Cs2Al2SO3 (R-3m): the biaxial strain in the (0001) plane is sought at which the band gap equals 4.809 eV within 0.020 eV. Runs use HSE06@PBE in GPAW 26.7.0. The crystal structures were relaxed beforehand with PBE. The available settings are limited to -0.75, 0, +0.75 and +1.5 %.

The first run, at 0 %, gives 4.694 eV.

The result falls short of the target, but one point does not fix the direction. Second run at +0.75 %: 4.579 eV.

The last two runs, joined by a straight line, put the target near −0.75 %. The run at −0.75 %, the closest setting available, gives 4.809 eV.

This meets the target of 4.809 eV within tolerance, so no further runs are needed.